We wanted to find the pressure at which the density of Na5PF2 (P4/mmm) came to 2.37 g/cm³, within 0.03 g/cm³, and answered this with r2SCAN+D3(BJ) calculations in VASP. Runs could be carried out only at 0, 3, 6, 9 and 12 GPa, so the search was restricted to these settings.

A first run was made at 9 GPa. It gave 2.50 g/cm³.

Given a value that was too high, and given that pressure raises the density, the search moved to 3 GPa. The calculation returned 2.20 g/cm³.

Drawing a straight line through the last two results, we estimated the target at about 6.4 GPa. We ran at 6 GPa, the nearest available setting, and obtained 2.37 g/cm³.

The value was within the tolerance of the target, which ended the search.